Searching crystals of space group I4_1/amd for a wanted density

We look for a crystal with a density of 4.7 g/cm³, within 0.5 g/cm³. There are 12 crystals of space group I4_1/amd to choose from. Each candidate is calculated on its own, with PBEsol in Quantum ESPRESSO 7.5.

Each candidate has a known mean atomic mass. You find it in the following table.

| candidate | mean atomic mass (u) |
|---|---|
| ZrSiS4 | 41.26 |
| Al2Ir | 82.06 |
| SrLi4N2 | 20.48 |
| CaCrO4 | 26.01 |
| CrCdO4 | 38.07 |
| LiGaO2 | 27.17 |
| TiNb | 70.39 |
| LiAlO2 | 16.48 |
| AgPt | 151.48 |
| IrO2 | 74.74 |
| CuPt | 129.31 |
| KScO2 | 29.01 |

Which candidate comes next? For crystals of space group I4_1/amd, earlier results help. A higher mean atomic mass there mostly means a higher density.

1. For LiAlO2, the first candidate, the density is 3.5 g/cm³.
2. This is too low. So we pick a crystal with a higher mean atomic mass: LiGaO2, with 27.17 u. It gives 5.2 g/cm³.

So this crystal is the one we wanted. We stop.